For ZrW2Mo (P2/m), the mean nearest-neighbour distance depends on shear strain between [001] and [010]. The aim is a value of 2.7598 Å, within 0.0010 Å. The calculations are done with PBE in GPAW 26.7.0. The settings at which a calculation may be performed are restricted to 0, +1.5, +3 and +4.5 %.

Start at +3 %. The result is 2.7530 Å.

This is too low. One run does not show which way to go. So the second run is at +1.5 %. It gives 2.7595 Å. The value is close enough to the target. No further runs are needed.